Using MACE with MACE-MPA-0, we go through 15 crystals that contain copper, one at a time, to find a Debye temperature of 406.31 K within 7.00 K.

The candidates and their mean atomic mass, which is known in advance, are as follows.

| candidate | structure | mean atomic mass (u) |
|---|---|---|
| ZrCu2Ag | Heusler | 81.55 |
| BaSr3Cu4O8 | Cm | 48.90 |
| Cu4AgSn | C2 | 80.13 |
| LiCuO | Cmme | 28.83 |
| Cu3AsSe4 | P-43m | 72.68 |
| Co3CuTe4 | P2/m | 93.84 |
| YCuSeO | R3m | 61.86 |
| In2NiCu | P2/m | 87.97 |
| Al2CoCu | R3m | 44.11 |
| Al2CuAg | Pmm2 | 56.34 |
| Co2Ni2Cu | R-3m | 59.76 |
| AlInCu2O4 | R-3m | 41.61 |
| CoCu2AuSn4 | P2/m | 107.23 |
| NiCu4AgSn2 | Pm | 82.27 |
| CoCuPd | P3m1 | 76.30 |

In earlier results for crystals that contain copper, mean atomic mass and Debye temperature mostly move in opposite directions: a higher mean atomic mass tends to mean a lower Debye temperature. The search begins with In2NiCu, which gives 278.71 K. That is too low, so the next candidate should have a lower mean atomic mass: BaSr3Cu4O8, with 48.90 u. It gives 357.99 K. Too low. We move to AlInCu2O4, whose mean atomic mass is lower at 41.61 u, and get 405.71 K. That lies close enough to 406.31 K, so this is the crystal the search was meant to find.